The mean nearest-neighbour distance of crystals of space group Pnma compared with a target value

A crystal with a mean nearest-neighbour distance of 2.503 Å, to within 0.030 Å, is to be found among 13 crystals of space group Pnma. Each candidate is calculated in turn with MACE-MPA-0+D3(BJ) in MACE 0.3.16.

The candidates are listed below together with their known mean atomic mass.

| candidate | mean atomic mass (u) |
|---|---|
| MgGeO3 | 29.0 |
| Ti2O3 | 28.7 |
| BaBr2 | 99.0 |
| La3NbO7 | 56.5 |
| PbZrO3 | 69.3 |
| ZrPtSi | 104.8 |
| LaLuSe3 | 110.2 |
| TiO2 | 26.6 |
| BiClO | 86.8 |
| LuTa3O9 | 66.3 |
| TeO3 | 43.9 |
| YbH2 | 58.4 |
| Gd2Se2O | 97.7 |

For crystals of space group Pnma, earlier results indicate that the mean atomic mass and the mean nearest-neighbour distance mostly rise together. Candidates were therefore chosen on this basis.

The search begins with PbZrO3, which gives 2.207 Å. Since the value is too low, a candidate with a higher mean atomic mass is chosen. BiClO (86.8 u) gives 2.453 Å. A straight line through the last two results puts the target at a mean atomic mass of about 90.4 u. Of the remaining candidates, Gd2Se2O comes closest (97.7 u), and it gives 2.498 Å. The target 2.503 Å is thereby met, so this crystal was taken as the one looked for.